Finding the biaxial strain in the (100) plane that gives ZrHf3Se3S5 (Cm) a chosen strain normal to the plane

This section follows a search for the biaxial strain in the (100) plane at which the strain normal to the plane of ZrHf3Se3S5 (Cm) equals -0.4 % within 0.1 %, using PET-OMat-S+D3(BJ) in UPET 0.3.1. It is worth keeping in mind that the runs are limited to a fixed set of settings, namely -1, -0.5, +0.5 and +1 %.

The first run, at -1 %, gives 0.4 %. As a crystal that is stretched in a plane usually gets thinner across it, and the present value is too high, the search moves towards -0.5 %. With this setting we obtain 0.2 %. A linear estimate based on the last two runs places the target at roughly +1.00 %. At +1 %, the closest setting we can use, the result is -0.5 %. This result is close enough to the target of -0.4 %, and the search stops after three runs.

The runs described above are listed in the next table in the order in which they were made.

| strain (%) | normal strain (%) |
|---|---|
| -1 | 0.4 |
| -0.5 | 0.2 |
| 1 | -0.5 |